At which biaxial strain in its plane does TiSnSe4 (single layer) have a film height of 3.128 Å? A deviation of up to 0.007 Å is accepted. The search uses PBE calculations run in VASP. Only the settings 0, +1, +2 and +4 % are available for runs.

Run 1: 0 %. Result: 3.159 Å. Step one took the extreme setting. The value came out too high. This leaves settings on a single side. +2 % is chosen next. The result is 3.093 Å.

A straight line through the last two runs reaches the target at about +0.9 %. The nearest available setting is +1 %. It gives 3.126 Å. This value is within the tolerance around the target of 3.128 Å. The search is complete after three runs.